The question is which pressure gives NaCl (rock salt) a bulk modulus of 36 GPa, to within 1 GPa, and it is answered by PBEsol calculations in VASP 6.6.1. Here the available settings are 0, 2, 4 and 6 GPa, and results exist for no others.

Starting at 0 GPa, the result is 27 GPa. We started at one end of the available settings, and the value there is too low. Only the settings on the opposite side can help, so the next run uses 2 GPa and yields 36 GPa. Since this lies within the tolerance of the target value, we stop here, having made two runs in total.